Among 13 crystals of space group P3m1, we look for an estimated Vickers hardness of 2.8 GPa, within 0.2 GPa. Calculations with SevenNet-0 in SevenNet 0.13.0 handle one candidate at a time. Earlier calculations already give the mean nearest-neighbour distance of each candidate. The table below lists them.

| candidate | mean nearest-neighbour distance (Å) |
|---|---|
| AlGa3In2As6 | 2.5240 |
| Ga3SbAs2 | 2.5102 |
| Al2AsP | 2.4051 |
| In3SbAsP | 2.6536 |
| In3SbAs2 | 2.7040 |
| Al4As3P | 2.4390 |
| AlGaInAs3 | 2.5110 |
| AlGa2Sb3 | 2.6923 |
| Al3SbAs2 | 2.4956 |
| Al2Ga3InP6 | 2.3925 |
| GaAlN2 | 1.9239 |
| In4As3P | 2.6319 |
| Al3AsN2 | 1.9828 |

The choice of candidates draws on a trend seen in crystals of space group P3m1. There, a larger mean nearest-neighbour distance mostly goes with a lower estimated Vickers hardness.

The search opens with AlGa2Sb3. Its estimated Vickers hardness is 2.5 GPa. That is too low, so the next candidate should have a smaller mean nearest-neighbour distance. The choice is In3SbAsP, whose mean nearest-neighbour distance is 2.6536 Å. It gives 2.1 GPa. The result for In3SbAsP moved away from the target, against the rule of thumb. So the mean nearest-neighbour distance is not all that counts. The search goes on. To bring the value up, I turned to a crystal with a smaller mean nearest-neighbour distance. That was In4As3P, at 2.6319 Å, which gave 2.8 GPa. This crystal is the one the search was looking for.